We ask at which pressure the maximum zone-centre phonon frequency without LO shift of Y2GaAg (P4/mmm) reaches 167.5 cm⁻¹, within 1.0 cm⁻¹, and answer with PBEsol calculations in GPAW 26.7.0. Runs are available at 0, 1.5, 3 and 6 GPa and at no other setting.

The search begins at 0 GPa, which gives 156.7 cm⁻¹. Because the first run sits at an extreme setting and falls short of the target, every remaining candidate lies on one side of it. The next run uses 3 GPa and yields 167.6 cm⁻¹. This falls inside the tolerance, and no further run is needed. An interpolation between the runs places exactly 167.5 cm⁻¹ at about 2.97 GPa.